### Which of the crystals of space group Immm that contain nitrogen has the wanted effective electron mass

The task: among 10 crystals of space group Immm that contain nitrogen, find one with an effective electron mass of 0.437 mₑ, within 0.020 mₑ. Each candidate is calculated in turn with PBEsol in VASP.

Below is the band gap of each candidate, taken from earlier calculations.

| candidate | band gap (eV) |
|---|---|
| YGa2N3 | 0.9 |
| AlGa2N3 | 1.3 |
| Sc2Ga2InN5 | 1.2 |
| Sc2Al2InN5 | 1.3 |
| Ga4InN5 | 0.3 |
| YIn2N3 | 0.5 |
| YAl4N5 | 1.5 |
| ScIn2N3 | 0.8 |
| Al4InN5 | 3.1 |
| GaIn2N3 | 0.3 |

We can use a trend here. Earlier results for crystals of space group Immm that contain nitrogen show that the effective electron mass is mostly larger where the band gap is larger. This points to the next candidate.

1. For AlGa2N3, the first candidate, the calculation gives 0.288 mₑ.
2. This falls short. A larger band gap should help, so YAl4N5 is tried. Its band gap is 1.5 eV, its result 0.436 mₑ.

Close enough. This is the crystal with a result near 0.437 mₑ, and no more candidates are needed.